**Finding the pressure that gives LiCu2Si (Heusler) a set Fermi velocity**

At which pressure does the Fermi velocity of LiCu2Si (Heusler) come to 11.18 ×10⁵ m/s, within 0.03 ×10⁵ m/s? We find out with PBEsol in Quantum ESPRESSO. We can run the calculation only at 0, 5, 10, 15 and 20 GPa.

At 10 GPa the calculation gives 11.05 ×10⁵ m/s.

We fall short of the target. A second run at 20 GPa shows the direction. It gives 11.30 ×10⁵ m/s.

The last two runs give a linear estimate of about 15.2 GPa. We choose 15 GPa, the closest setting, and find 11.18 ×10⁵ m/s.

We are within the tolerance now, and the search stops after three runs.

For reference, the table collects all runs in order.

\begin{tabular}{lr}
\hline
pressure (GPa) & mean Fermi velocity (×10⁵ m/s) \\
\hline
10 & 11.05 \\
20 & 11.30 \\
15 & 11.18 \\
\hline
\end{tabular}